## Finding the biaxial strain in the (010) plane that gives ZnCd3Te2Se2 (Cmm2) its wanted mean nearest-neighbour distance

For ZnCd3Te2Se2 (Cmm2), we search for the biaxial strain in the (010) plane that brings the mean nearest-neighbour distance to 2.636 Å, within 0.001 Å. Each run uses PBE in VASP. Only the settings -0.5, 0, +0.5 and +1 % are available for a run, and the search stays within them.

The search begins at +0.5 %, which gives 2.642 Å.

So far the value is too high. We know that stretching a crystal usually moves its atoms apart. This points to 0 % as the next setting, and it yields 2.636 Å.

The result falls within the tolerance, which completes the search.